### Sc3InN4 (C2/m): the share of Sc replaced by Al that gives a wanted volume per atom

We searched for the share of Sc replaced by Al that brings the volume per atom of Sc3InN4 (C2/m) to 11.2 Å³ within 0.1 Å³, using PBE in VASP. The calculations are limited to 0, 33.3, 66.7 and 100 %.

At 100 %, the starting value is 9.7 Å³. Since the first run was already at an end of the range and came out too low, all remaining settings lie on one side. 33.3 % is next and gives 11.2 Å³. The target, 11.2 Å³, is met within tolerance, and the search ends.